## Screening crystals of four elements by band gap

Among 11 crystals of four elements, we look for a band gap of 1.529 eV within 0.060 eV, computing each candidate with PBE in Quantum ESPRESSO. For each candidate, the formation energy is known from earlier calculations. The table lists these values.

\begin{tabular}{lrr}
\hline
candidate & structure & formation energy (eV/atom) \\
\hline
Al3Ga3SbN5 & P3m1 & -0.622 \\
Mg2ZnCdSe4 & Pm & -0.945 \\
WMoSi2Ge2 & Cmmm & -0.191 \\
Ta2PIN2 & Pc & -0.539 \\
Ba2TaBiO6 & Fm-3m & -2.502 \\
ScTi2BiO6 & R3 & -2.536 \\
NaLiNb2O4 & P-3m1 & -2.298 \\
Nb4AlCdC2 & P-6m2 & -0.482 \\
Ga2InAs2P & Imm2 & -0.320 \\
Li2VCo3O8 & R-3m & -1.622 \\
LiInPt2F8 & I422 & -1.712 \\
\hline
\end{tabular}

Among crystals of four elements, a higher formation energy has mostly gone together with a smaller band gap in earlier results, and the search makes use of this. Candidate one is Ta2PIN2, which yields 0.000 eV. This is too low, so we take a crystal with a lower formation energy next: NaLiNb2O4, whose formation energy is -2.298 eV/atom. It gives 1.536 eV. The value meets the target of 1.529 eV within the tolerance, so this crystal is the one we want.